For AlGa2InO6 (R3), we looked for the strain along [0001] under uniaxial stress at which the transverse strain was −0.317 %, give or take 0.040 %. We ran PBE in Quantum ESPRESSO at one setting after another. We could only run calculations at -2, -1, +1 and +2 %, so we limited the search to these settings.

Our first run was at −1 %. It gave 0.218 %. We were too high at this stage. Since a crystal that is stretched in one direction usually shrinks across it, we moved to +2 %, on the side that should correct this. That run gave −0.386 %. The runs at −1 % and +2 % bracketed the target. We picked +1 % between them and got −0.193 %. The search finished with no match. Between the neighbouring settings +1 % and +2 % the result passed through the target of −0.317 %, but neither run came within the tolerance. The closer of the two was +2 %, which gave −0.386 %. A straight line through both results reached the target at about +1.6 %.

To review the procedure, the table below shows every run in the order in which it was performed.

```
strain (%)  transverse strain (%)
−1                          0.218
2                          −0.386
1                          −0.193
```